Among 11 crystals that contain tungsten, one is sought whose maximum zone-centre phonon frequency without LO shift is 1035.66 cm⁻¹, within 30.00 cm⁻¹. Each candidate is calculated in turn, using PBEsol in the unnamed code.

The table below lists the mean nearest-neighbour distance of each candidate. These values come from earlier calculations.

| candidate | mean nearest-neighbour distance (Å) |
|---|---|
| MnW (CsCl type) | 2.5716 |
| TiWSi4 (F222) | 2.5023 |
| Cu2PtW (P4/mmm) | 2.6572 |
| ScWO4 (Cmmm) | 1.9687 |
| TaW2Mo (Heusler) | 2.7488 |
| WGeO5 (I4mm) | 1.8070 |
| Ta2WMoP4 (Pmm2) | 2.4712 |
| W2MoSi4Ge2 (Fmm2) | 2.5984 |
| Pd2W (I4/mmm) | 2.6979 |
| WMoC (I4_1md) | 2.0643 |
| Au4W (I4/m) | 2.8139 |

Earlier results for crystals that contain tungsten show that those with a larger mean nearest-neighbour distance mostly have a lower maximum zone-centre phonon frequency without LO shift. This guides the choice.

The first calculation is for Au4W. Its maximum zone-centre phonon frequency without LO shift is 152.08 cm⁻¹.

The value is too low. So the search moves to a smaller mean nearest-neighbour distance. The next candidate is WGeO5 (1.8070 Å), which gives 1047.85 cm⁻¹.

This crystal fits. Two runs were made in all.